I search 10 crystals of space group R3m for a formation energy of 0.293 eV/atom ± 0.040 eV/atom, calculating one candidate after another with PW91 in GPAW. Earlier calculations supply the following volumes per atom for the candidates.

| candidate | volume per atom (Å³) |
|---|---|
| Ga2AsP | 22.5 |
| ZnCdSeS | 24.6 |
| AlGaSbP | 25.1 |
| SiGePbC | 20.5 |
| YAuTe2 | 36.4 |
| AlGaSbAs | 26.6 |
| ZrSiGeC | 18.8 |
| NbSiGeC | 17.1 |
| Al2AsP | 22.1 |
| TaSiGeC | 17.0 |

I rely on a trend from earlier results for crystals of space group R3m: those whose volume per atom is larger mostly have a formation energy that is lower.

I start with ZnCdSeS, which gives -0.706 eV/atom. That is too low, so I turn to a crystal with a smaller volume per atom: TaSiGeC, at 17.0 Å³. It gives 0.294 eV/atom. TaSiGeC meets the target with 0.294 eV/atom, after two runs.